We look for the pressure that brings the mean nearest-neighbour distance of Si4Ge2SnC3 (R3m) to 2.0296 Å, to within 0.0010 Å, calculating with WC in SIESTA. The settings available for the runs were 0, 2, 4, 6 and 8 GPa, and no others.

We start at 0 GPa, which gives 2.0376 Å. The value so far is too high. Since pressure usually brings the atoms closer together, the next setting should lie on the side that corrects this, so we try 4 GPa, which gives 2.0224 Å. Going by a straight line through the last two runs, the target lies at about 2.1 GPa. So the next run is at 2 GPa, the nearest possible setting, which gives 2.0298 Å. That is close enough to the target of 2.0296 Å, and the search stops after three runs.

The table below lists all the runs described above, in the order in which they were made.

| pressure (GPa) | mean nearest-neighbour distance (Å) |
|---|---|
| 0 | 2.0376 |
| 4 | 2.0224 |
| 2 | 2.0298 |